This memo reports a search among 12 crystals of space group C2/m for one with a maximum zone-centre phonon frequency without LO shift of 257.54 cm⁻¹, to within 20.00 cm⁻¹. Candidates are calculated one after another with PET-MAD-S 1.6 using UPET. Earlier calculations give the mean nearest-neighbour distance for every candidate, as listed below.

```json
[
  {"candidate": "Ta2Nb2Mo2C3", "mean nearest-neighbour distance (Å)": 2.1525},
  {"candidate": "Ag3SbTe4", "mean nearest-neighbour distance (Å)": 2.8681},
  {"candidate": "TaMoAs3", "mean nearest-neighbour distance (Å)": 2.5333},
  {"candidate": "Zr2TiN3", "mean nearest-neighbour distance (Å)": 2.2105},
  {"candidate": "Nb2W2Mo", "mean nearest-neighbour distance (Å)": 2.7598},
  {"candidate": "NaMgGa8", "mean nearest-neighbour distance (Å)": 2.6247},
  {"candidate": "La5AsN4", "mean nearest-neighbour distance (Å)": 2.5949},
  {"candidate": "HfNb2MoC4", "mean nearest-neighbour distance (Å)": 2.2246},
  {"candidate": "TaNbGa6", "mean nearest-neighbour distance (Å)": 2.6719},
  {"candidate": "Li3Os4Si3", "mean nearest-neighbour distance (Å)": 2.4181},
  {"candidate": "Ge4Te3Se", "mean nearest-neighbour distance (Å)": 2.9090},
  {"candidate": "ZrIn2F6", "mean nearest-neighbour distance (Å)": 2.1309}
]
```

Among crystals of space group C2/m, a larger mean nearest-neighbour distance has mostly gone with a lower maximum zone-centre phonon frequency without LO shift in earlier results, and the search uses this as a guide.

1. Starting with Ag3SbTe4 gives a maximum zone-centre phonon frequency without LO shift of 160.31 cm⁻¹.
2. With the result too low, the search moves to Nb2W2Mo, whose mean nearest-neighbour distance is 2.7598 Å, a smaller value. It yields 206.05 cm⁻¹.
3. The next choice follows a straight line through the last two results, which reaches the target at a mean nearest-neighbour distance near 2.6379 Å. Nearest remaining is NaMgGa8 (2.6247 Å), with 254.21 cm⁻¹.

The crystal meets the requirement, so no further candidates are checked. Total: three runs.